# Finding the right share of Te replaced by Se for a chosen lattice parameter c in Cs2Te3 (Cmc2_1)

The question here is which share of Te replaced by Se brings the lattice parameter c of Cs2Te3 (Cmc2_1) to 8.59 Å, within 0.03 Å. We answer it with r2SCAN calculations in VASP 6.6.1. Runs are possible at 0, 16.7, 50, 83.3 and 100 %, and at no other settings.

The search opens at 16.7 %, with a result of 8.67 Å. The value is above the target, and it is not yet clear which way the setting should change. At 83.3 % the result is 8.41 Å. A linear estimate from the last two runs points to about 37 %. The nearest setting we can use is 50 %, and it gives 8.54 Å. The search ends without a match. Settings 16.7 % and 50 % sit next to each other and bracket the target of 8.59 Å, but both results miss it by more than the tolerance. Of the two, 50 % comes closer, with 8.54 Å. Drawing a straight line between them puts the target at roughly 37 %.